The task is to find the biaxial strain in the (100) plane for which the band gap of GaAlN2 (Cm) equals 3.019 eV, allowing 0.020 eV. Runs are done with PBEsol in Quantum ESPRESSO. Possible settings for the runs: -0.75, 0, +0.75 and +1.5 % only.

First run at 0 %: 2.911 eV. The value is too low, but a single run gives no direction. Tried -0.75 % next and got 3.014 eV. This is close enough to 3.019 eV, so the search ends here, after two runs.